At which biaxial strain in the (001) plane does the volume per atom of Si3GeC2 (I-4m2) reach 12.73 Å³, within 0.03 Å³? Calculations with LDA in VASP 6.6.1 answer this. The possible settings are -4.5, -3, -1.5 and 0 %. Values between them were not calculated.

The first run is made at 0 %. The result is 12.98 Å³. The last result was too high. In general, stretching a crystal usually gives it more volume. This led to -1.5 % as the next setting, with a result of 12.73 Å³. The search ends at -1.5 %. The value there is 12.73 Å³, which meets the target.